The question was at which share of S replaced by Te the mean nearest-neighbour distance of NbSeS (single layer) comes to 2.48 Å, within 0.01 Å. I answered it by calculations with LDA in GPAW. Only the settings 0, 25, 50, 75 and 100 % can be run, and no values in between.

The starting point was 100 %, where the result was 2.63 Å. With the extreme setting of the first run giving too high a result, every remaining candidate lay on a single side of it. Of these, 75 % was tried next, and the calculation returned 2.57 Å. The value moved toward the target without reaching it. Continuing in the same direction, the run at 50 % gave 2.53 Å. A linear estimate based on the last two runs gives about 19 %, so I took the nearest available setting, 25 %. It gave 2.51 Å. This was a step in the right direction but not a sufficient one, so I went on to 0 %. It gave 2.48 Å. With this result the target is met within the tolerance, after five runs.